The aim is to find the share of N replaced by C at which the lattice parameter a of Ti2N (I4_1/amd) reaches 5.88 Å, within 0.01 Å. This is determined by calculations with PBEsol in VASP 6.6.1. Calculations are available only at the following settings: 0, 25, 50, 75 and 100 %.

The search starts at 100 %, with a result of 5.96 Å.

The first run used the extreme setting at one end of the available range, and its value was already too high. Only settings on one side of it could therefore bring the value down, and the next run used 50 %, which gave 5.88 Å. The deviation from the target is within the tolerance. The search therefore ends.